**Selecting one of the crystals of space group P3m1 that contain nitrogen by its formation energy**

The aim is to find, among 10 crystals of space group P3m1 that contain nitrogen, a crystal whose formation energy is -0.538 eV/atom within 0.050 eV/atom. Each candidate is calculated in turn with LDA in CP2K 2026.2. The mean atomic mass is available for all candidates and appears in the following table.

```json
[
  {"candidate": "Sc3GaIn2N6", "mean atomic mass (u)": 43.19},
  {"candidate": "Al3Ga3As2N4", "mean atomic mass (u)": 41.33},
  {"candidate": "Ga3AsPN", "mean atomic mass (u)": 54.85},
  {"candidate": "Al4AsN3", "mean atomic mass (u)": 28.11},
  {"candidate": "Ga2SbN", "mean atomic mass (u)": 68.80},
  {"candidate": "In2PN", "mean atomic mass (u)": 68.66},
  {"candidate": "GaSbN2", "mean atomic mass (u)": 54.87},
  {"candidate": "Al2InBN4", "mean atomic mass (u)": 29.45},
  {"candidate": "YGaN2", "mean atomic mass (u)": 46.66},
  {"candidate": "ScGaIn4N6", "mean atomic mass (u)": 54.83}
]
```

We rely on a trend found in earlier results for crystals of space group P3m1 that contain nitrogen. A higher mean atomic mass there mostly comes with a higher formation energy. This trend informs which candidate to try. The search starts with YGaN2, which gives -1.159 eV/atom. Too low a result calls for a higher mean atomic mass. The candidate In2PN, at 68.66 u, gives -0.030 eV/atom. A linear estimate gives a mean atomic mass of about 58.76 u. Among the remaining candidates, GaSbN2 comes closest at 54.87 u. It gives 0.039 eV/atom. GaSbN2 does not follow the rule of thumb, as its result moved away from the target. Other factors besides the mean atomic mass play a role. Since the value is too high, ScGaIn4N6 is taken next for its lower mean atomic mass of 54.83 u. The result is -0.573 eV/atom. This crystal meets the target within the tolerance. The search is complete.